## Looking among crystals that contain phosphorus for one with a given mean nearest-neighbour distance

Here the task is to pick, out of 9 crystals that contain phosphorus, one whose mean nearest-neighbour distance is 2.255 Å, within 0.020 Å. Each candidate is run separately with SevenNet-0 in SevenNet 0.13.0. For all candidates, the mean atomic mass is known beforehand:

```
candidate,mean atomic mass (u)
Ni2P (P-62m),49.45
Be6BiAsP2 (Fmm2),39.99
Ga2SbP (Pmm2),73.05
Cd3Cu3P4 (P-43m),65.18
YPt2SnP (P4/nmm),125.75
Sr5Sb2PO12 (P-1),45.23
In4AsP3 (R-3m),78.39
AlBP2 (P-4m2),24.93
Ga5InAs5P (P1),72.42
```

Earlier results for crystals that contain phosphorus show that those with a higher mean atomic mass mostly have a larger mean nearest-neighbour distance, which helps guide the choice.

Starting with Cd3Cu3P4, the result is 2.469 Å. Too high. Moving to a lower mean atomic mass, the next candidate is Be6BiAsP2 at 39.99 u, giving 2.216 Å. From a linear estimate, the target should be near a mean atomic mass of 43.87 u. Among the remaining crystals, Sr5Sb2PO12 (45.23 u) is closest and gives 2.024 Å. Here Sr5Sb2PO12 breaks the rule of thumb, moving away from the target, so more than mean atomic mass matters. To bring the value up, Ni2P is next, as its mean atomic mass is higher (49.45 u). The result is 2.246 Å. Close enough: this is the crystal that was wanted.